## The share of Te replaced by S required for a chosen electronic permittivity in SrTe (rock salt)

Our task is to locate the share of Te replaced by S that brings the electronic permittivity of SrTe (rock salt) to 5.90, within 0.07, by means of PBEsol calculations in VASP. Runs may be carried out at 0, 25, 50, 75 and 100 %, and at no other settings.

We begin at 100 %, which yields 4.87.

The first run was placed at one end of the range of settings, and its result came out too low. Only settings on one side are left to try, so the search moves to 75 %, which gives 5.25.

A straight line through the last two runs reaches the target at about 32 %. The nearest available setting is 25 %, which gives 5.94.

This lies within the tolerance of the target, and the search ends here after three runs.

The runs described above are collected in the following table, in the order in which they were carried out.

```
share replaced (%),electronic relative permittivity
100,4.87
75,5.25
25,5.94
```